The elastic constant C11 is to be 345.58 GPa, within 20.00 GPa, for one of 15 crystals of two elements. Candidates are calculated singly with r2SCAN, using the unnamed plane-wave code. Earlier calculations give the mean nearest-neighbour distance of each candidate, listed below.

| candidate | mean nearest-neighbour distance (Å) |
|---|---|
| GaAs (zinc blende) | 2.454 |
| TaW7 (P-4m2) | 2.609 |
| ThC (rock salt) | 2.681 |
| ThPb2 (P4/nmm) | 3.244 |
| Li3Y (Fm-3m) | 3.132 |
| Cd3Pd (Cu3Au type) | 2.971 |
| AuSn3 (Cu3Au type) | 3.256 |
| SiSn (NiAs type) | 2.828 |
| ZrPt8 (I4/mmm) | 2.795 |
| TaGe (zinc blende) | 2.517 |
| AgMo3 (Pm-3n) | 2.582 |
| LuIn3 (Cu3Au type) | 3.226 |
| Hf2C (CdI2 type) | 2.274 |
| WC (WC type) | 2.199 |
| Th5Sn3 (P6_3/mcm) | 3.220 |

Among crystals of two elements, a larger mean nearest-neighbour distance has mostly gone with a lower elastic constant C11 in earlier results, and we use this to choose.

Starting with SiSn, the calculated elastic constant C11 is 92.56 GPa. Too low. We therefore take GaAs, whose mean nearest-neighbour distance is smaller (2.454 Å), and obtain 117.03 GPa. Below target, so the next candidate has a smaller mean nearest-neighbour distance. This is WC, at 2.199 Å, giving 736.76 GPa. The linear estimate for the mean nearest-neighbour distance is about 2.360 Å. The nearest candidate left is Hf2C (2.274 Å), giving 342.77 GPa. That is close enough to the target, so this crystal is the answer.